Worked solution: matching the density of ZnSnO2 (P4mm) by choice of pressure

Problem: at which pressure does the density of ZnSnO2 (P4mm) reach 5.39 g/cm³, within 0.04 g/cm³? I answer this with r2SCAN+rVV10 calculations in VASP 6.6.1. Runs are only possible at 0, 1.5, 3, 4.5 and 6 GPa.

A first run at 4.5 GPa yields 6.11 g/cm³. The result is too high. I know that pressure raises the density, so the next setting is 1.5 GPa. It gives 5.69 g/cm³. A linear estimate from the last two runs puts the target at about −0.6 GPa. I use the nearest setting, 0 GPa, and obtain 5.38 g/cm³. Answer: 0 GPa. The value there, 5.38 g/cm³, meets the target after three runs.

All runs from the steps above are listed below in the order I made them.

| pressure (GPa) | density (g/cm³) |
|---|---|
| 4.5 | 6.11 |
| 1.5 | 5.69 |
| 0 | 5.38 |